Question: which of 11 crystals that contain zirconium has a mean nearest-neighbour distance of 2.302 Å, within 0.020 Å? The mean nearest-neighbour distance is calculated with PET-MAD-S 1.6 in UPET, one candidate at a time. Candidates and their known mean atomic mass:

| candidate | mean atomic mass (u) |
|---|---|
| Zr2NbSiN2 (Cm) | 55.24 |
| Zr6CN5 (P-3m1) | 52.45 |
| Zr2SiGeO8 (I-4) | 34.26 |
| Zr3Hf2N5 (R-3m) | 70.07 |
| Zr3Hf2O10 (R-3m) | 52.71 |
| ZrTa3C4 (Pm-3m) | 85.26 |
| Zr4P4C (I4/mmm) | 55.64 |
| ZrCuN2 (P3m1) | 45.70 |
| ZrTaC2 (P4/mmm) | 74.05 |
| ZrTi3O8 (I-42m) | 30.23 |
| Zr2HfN3 (P2_1/m) | 67.16 |

Trend for crystals that contain zirconium: higher mean atomic mass, mostly larger mean nearest-neighbour distance. Used to guide the search.

Run 1 is Zr3Hf2O10. Its mean nearest-neighbour distance comes out as 2.191 Å. Too low, so the search moves to a higher mean atomic mass. Zr2HfN3 has 67.16 u and gives 2.260 Å. The last two results, joined by a straight line, point to a mean atomic mass of about 75.96 u. ZrTaC2, at 74.05 u, is the closest left. It gives 2.287 Å. This crystal meets the target. Done.